Runs with PBEsol in GPAW were made to find the biaxial strain in its plane at which WTe2 (single layer) had a mean nearest-neighbour distance of 2.7268 Å, within 0.0009 Å. The set of settings at which runs could be made was restricted to 0, +1, +2 and +3 %.

The search began at +2 %, which gave 2.7199 Å. At this point the result was too low. It is known that stretching a crystal usually moves its atoms apart. The search therefore moved to +3 %, which gave 2.7264 Å. With the result within the tolerance around the target of 2.7268 Å, the search was complete after two runs.